I looked for a work function of 3.241 eV, within 0.040 eV, among 12 films that contain copper. Each candidate was calculated in turn, using PBEsol in GPAW. Here is the mean nearest-neighbour distance of each candidate from earlier calculations.

| candidate | crystal structure | film | mean nearest-neighbour distance (Å) |
|---|---|---|---|
| CuAg2Sn(100) | Pmn2_1 | 6.9 Å | 2.7848 |
| Al2CoCu2(0001) | – | 10 Å, Co at the surface | 2.3663 |
| HfCu2P2(10-11) | P-3m1 | 8.6 Å | 2.3255 |
| CoCu2(11-20) | CdI2 type | 5.0 Å | 2.3785 |
| CuAg(001) | P2_1/m | 17.9 Å | 2.5537 |
| Ti5Al3Cu2(110) | – | 10 Å, Cu at the surface | 2.6570 |
| NiCu5(010) | C2/m | 11.3 Å | 2.4705 |
| MgCuSn(110) | half-Heusler | 6.5 Å | 2.6220 |
| YCu(110) | – | 7 Å, Y at the surface | 2.8745 |
| Al6Cu(100) | C2/m | 16.8 Å | 2.6914 |
| Al3Cu(10-10) | P-3m1 | 7.2 Å | 2.5471 |
| TiAlCoCu(110) | P4mm | 6.0 Å | 2.4325 |

I chose by mean nearest-neighbour distance. In earlier results for films that contain copper, crystals with a larger mean nearest-neighbour distance mostly have a smaller work function.

The first candidate was CuAg(001). Its work function came out at 4.474 eV.

The value was too high, so the next candidate needed a larger mean nearest-neighbour distance. YCu(110) has 2.8745 Å. Its result was 3.248 eV.

The answer is YCu(110), with 3.248 eV. I needed two runs in total.